# Finding the biaxial strain in the (0001) plane that gives Al4GaInN6 (P3m1) a chosen band gap

The task is to find the biaxial strain in the (0001) plane at which the band gap of Al4GaInN6 (P3m1) reaches 1.49 eV, within 0.01 eV. Calculations with PBEsol in Quantum ESPRESSO answer it. Only -0.75, 0, +0.75 and +1.5 % can be used. Other settings are not available for runs.

At −0.75 %, the first calculation gives 1.35 eV. No setting lies past the one used first. That first value was too low. The search can therefore move in one direction only. It moves to 0 %, which gives 1.41 eV.

The last two runs define a straight line. It meets the target near +1.00 %. The run is made at +0.75 %, the nearest setting, and gives 1.45 eV. The last two runs suggest, on a straight line, a setting of about +1.50 %. The nearest available one is +1.5 %. At +1.5 %, the value is 1.49 eV. The result meets the target of 1.49 eV within the tolerance. The search stops after four runs.